We search for the thickness of a film with (11-20) faces that brings the ionisation energy of AlIn2Sb2As (P3m1) to 5.18 eV within 0.01 eV, using LDA in CP2K. Before these runs, PBEsol relaxes each crystal structure. We can run calculations only at 4.4, 6.6, 8.9 and 11.1 Å.

The search begins at 11.1 Å, which gives 4.91 eV. Because the first run sits at an end of the range and falls short, the search continues on the one remaining side. Setting 6.6 Å follows and yields 4.99 eV.

Progress is in the right direction but insufficient, so we push on to 4.4 Å. This gives 5.18 eV. That meets the target of 5.18 eV within the tolerance, and the search stops.